In this exercise, the strain along [0001] under uniaxial stress is varied until the mean nearest-neighbour distance of GaInAsP (P3m1) lies within 0.0010 Å of 2.4516 Å. The mean nearest-neighbour distance is calculated with PET-OMat-S in UPET 0.3.1. Runs can only be set up at the following settings: -3, -2, -1 and 0 %.

We start at 0 % and obtain 2.4649 Å. So far the result is too high, and it is known that stretching a crystal usually moves its atoms apart. The search therefore continues with -1 % and obtains 2.4579 Å.

Taking a straight line through the last two points, the target falls at about -1.9 %. Running at the nearest setting, -2 %, gives 2.4512 Å. This result lies within the tolerance, and the search ends here.

In the table that follows, the runs described above are given in the same order as they were run.

| strain (%) | mean nearest-neighbour distance (Å) |
|---|---|
| 0 | 2.4649 |
| -1 | 2.4579 |
| -2 | 2.4512 |